This entry determines the biaxial strain in the (001) plane at which the volume per atom of MgGa2GeN4 (Pmm2) reaches 11.789 Å³, within 0.020 Å³, using PET-MAD-S 1.6 calculations in UPET. Of all possible settings, only -2, -1, 0, +1 and +2 % are covered by calculations.

Starting at +2 % yields 11.840 Å³.

At this point the value is too high. From physics, stretching a crystal usually gives it more volume, so +1 % comes next, with a result of 11.745 Å³. The target of 11.789 Å³ lies between the results for the neighbouring settings +1 % and +2 %, but neither result is within the tolerance. The closest is +1 %, with 11.745 Å³. A straight line between the two results reaches the target at about +1.5 %.